Finding the pressure that gives Zr2HfNb2N5 (R3m) a chosen mean nearest-neighbour distance

Task: find the pressure at which Zr2HfNb2N5 (R3m) has a mean nearest-neighbour distance of 2.181 Å, give or take 0.002 Å. Each run uses PET-OMAD-S in UPET. Runs are only possible at 0, 4, 8, 12 and 16 GPa.

At 0 GPa, the starting point, the value is 2.218 Å. So far the value is too high. Since pressure usually brings the atoms closer together, the search moves to 4 GPa. The result is 2.208 Å. A linear estimate from the last two points puts the target near 14.8 GPa. We run at 16 GPa, the closest setting on offer, and get 2.181 Å. This is within the tolerance, so the search ends.